For S (R-3), I'm looking for the pressure that gives a band gap of 1.74 eV ± 0.03 eV, using LDA in PySCF. Before these calculations, the structures had been relaxed with HSE06+D3. The runs are limited to the following settings: 0, 2, 4 and 8 GPa.

The first calculation, at 0 GPa, gives 2.07 eV. The value from the first run is too high, and that run used the end setting of the range. So the only settings worth trying are on the opposite side. With 2 GPa the result is 1.76 eV. That meets the target of 1.74 eV within the tolerance. The search is finished.